At which thickness of a film with (001) faces does the mean nearest-neighbour distance of CaSi (Cmcm) come to 2.7378 Å? We accept results within 0.0002 Å. The calculations use PBE+D3(BJ) in CP2K. Only the following settings are possible for the runs: 3.9, 5.8, 7.7 and 9.7 Å.

At 7.7 Å, the first run gives 2.7373 Å. The value is too low. With only one run, we do not know which direction helps. We try 3.9 Å next and get 2.6808 Å.

The result moved away from the target. We turn around and run at 9.7 Å. It gives 2.7378 Å. That is close enough to the target of 2.7378 Å. The search stops here.